Out of 13 crystals of space group P1, which one has a Young's modulus of 69.1 GPa, to within 6.0 GPa? I calculated the candidates one by one with PET-OMat-S in UPET.

For each candidate we already have the volume per atom from earlier calculations:

<table>
<tr><th>candidate</th><th>volume per atom (Å³)</th></tr>
<tr><td>AlGa2InSb4</td><td>31.61</td></tr>
<tr><td>Ag2Au3Pt5</td><td>16.62</td></tr>
<tr><td>Nb2PtIrW2Mo2</td><td>16.31</td></tr>
<tr><td>Pt8SeS7</td><td>17.85</td></tr>
<tr><td>ZnCuAgSnSe4</td><td>25.49</td></tr>
<tr><td>Al4Co2CuPt</td><td>13.14</td></tr>
<tr><td>Ba4Sn3PbS8</td><td>31.32</td></tr>
<tr><td>Hg4TeSeS2</td><td>30.28</td></tr>
<tr><td>BeCu2GeTe3Se</td><td>24.75</td></tr>
<tr><td>AlGa4InAs3P3</td><td>23.15</td></tr>
<tr><td>MgZn3Ge2Sn2N8</td><td>12.93</td></tr>
<tr><td>Si6Ge3Sn2C</td><td>21.10</td></tr>
<tr><td>Al3GaIn4As4P4</td><td>24.86</td></tr>
</table>

In crystals of space group P1, the volume per atom and Young's modulus have tended to move in opposite directions in earlier results: a larger volume per atom mostly means a lower Young's modulus. That guides the search. I started with Pt8SeS7, whose Young's modulus comes out as 131.0 GPa. The value is above the target. A crystal with a larger volume per atom is needed, so I took BeCu2GeTe3Se (volume per atom of 24.75 Å³), and it gives 68.4 GPa. With this result the crystal counts as a match for 69.1 GPa, and no further candidates need to be checked.